This report tracks a search for the strain along [001] under uniaxial stress that brings the volume per atom of Ta3NbC4 (Cmmm) to 11.23 Å³ within 0.02 Å³, using PBE in VASP. Runs are possible only at -3, -1.5, 0, +1.5 and +3 %.

Run 1 at +3 % gives 11.41 Å³. The value so far is too high. Since stretching a crystal usually gives it more volume, the next run used 0 %, which gave 11.24 Å³. This is close enough to the target, and the search ends after two runs.